This search examines 16 films with (11-20) faces that contain antimony for a surface energy of 0.38 J/m², with a tolerance of 0.03 J/m². Each candidate is calculated individually with SevenNet-l3i5, using SevenNet 0.13.0. Values of the mean nearest-neighbour distance from earlier calculations are listed below for all candidates.

| candidate | crystal structure | film | mean nearest-neighbour distance (Å) |
|---|---|---|---|
| LiSbO3(11-20) | R-3 | 10.4 Å | 1.99 |
| In2SbAs(11-20) | R3m | 4.5 Å | 2.72 |
| AlB2Sb2As(11-20) | P3m1 | 3.8 Å | 2.17 |
| In3Sb2As(11-20) | P3m1 | 4.5 Å | 2.76 |
| In3SbAsP(11-20) | P3m1 | 6.5 Å | 2.67 |
| Cs3K2AgSb2(11-20) | R-3m | 9.3 Å | 3.33 |
| GaInSbN(11-20) | R3m | 3.9 Å | 2.10 |
| TlSbTe2(11-20) | R-3m | 9.0 Å | 2.98 |
| GaSb(11-20) | wurtzite | 8.6 Å | 2.64 |
| BaPtSb(11-20) | P-6m2 | 11.3 Å | 2.87 |
| Ga3SbAsP(11-20) | P3m1 | 8.1 Å | 2.44 |
| BaCd2BiSb(11-20) | P3m1 | 4.9 Å | 3.02 |
| InSb(11-20) | wurtzite | 7.0 Å | 2.84 |
| InAlSb2(11-20) | P3m1 | 8.9 Å | 2.72 |
| PbSb2O6(11-20) | P-31m | 5.4 Å | 1.99 |
| Al4GaSb3P2(11-20) | R3m | 6.2 Å | 2.51 |

For films with (11-20) faces that contain antimony, earlier results indicate that the surface energy is mostly lower where the mean nearest-neighbour distance is larger. This trend is used to choose the next candidate.

The search begins with InSb(11-20), which gives 0.28 J/m². This is too low, so a crystal with a smaller mean nearest-neighbour distance is taken next. The choice is In3SbAsP(11-20), with a mean nearest-neighbour distance of 2.67 Å, and it gives 0.39 J/m². This result matches the target within the tolerance, so the crystal is the one being looked for. The search required two runs.